To find the strain along [0001] under uniaxial stress that brings the transverse strain of MgPbSeS (R3m) to 0.4 % (within 0.1 %), a series of LDA calculations was run in CP2K. Runs are available only at -2.4, -1.2, +1.2 and +2.4 %.

Starting at +1.2 % yields -0.4 %.

The value so far is too low. Since a crystal that is stretched in one direction usually shrinks across it, the next run moves to -2.4 %, which gives 0.8 %.

On a linear estimate the target lies at about -1.2 %. Running at the nearest available setting, -1.2 %, yields 0.4 %.

That is within tolerance of the target, so the search stops here.